# Tuning the uniaxial stress of FeClO (P2/c) by strain along [100] under uniaxial stress

Target: a uniaxial stress of −0.6 GPa (within 0.1 GPa) for FeClO (P2/c). The strain along [100] under uniaxial stress is varied and each setting is calculated with rev-vdW-DF2 in VASP. The answer is limited to the computed settings, which are -1, -0.5, +0.5 and +1 %.

The search begins at +1 % with a result of 1.0 GPa. The current result is too high, and more stretching needs more tensile stress. The search therefore moves to −0.5 %. This gives −0.6 GPa. The result meets the target of −0.6 GPa within the tolerance. The search is complete.